**Screening crystals of four elements for a target minimum direct gap**

The question is which of 12 crystals of four elements has a minimum direct gap of 1.169 eV, within 0.100 eV. I answer it by calculating the candidates one after another with PBEsol in Quantum ESPRESSO 7.5. Earlier calculations already provide the formation energy of each candidate. I list these values here.

```
candidate,formation energy (eV/atom)
Li5AgSO2 (P4/mmm),-1.40
CaZn2SeS2 (Imm2),-1.08
Ga4Sb2AsP (Cm),-0.21
ZrTiMn2O6 (R3),-2.53
BaCaSnO4 (Cmc2_1),-2.39
LaY5Ta2O14 (C2/m),-3.50
LiPb2BiO6 (R3),-1.10
La2SnPbO6 (R-3),-2.44
HgPb3Te3Se (R3m),-0.15
AlGa2SbAs2 (I-4m2),-0.26
AlTlAsP (P3m1),-0.11
CaHfO2F2 (R3m),-3.66
```

To choose the next candidate, I relied on earlier results for crystals of four elements: in these, a higher formation energy mostly comes with a smaller minimum direct gap.

1. Starting with HgPb3Te3Se, I get 0.561 eV for the minimum direct gap.
2. The value is too low. So the next pick is LiPb2BiO6, whose formation energy is lower, at -1.10 eV/atom. It gives 1.195 eV.

This is the crystal I was looking for, so the search ends after two runs.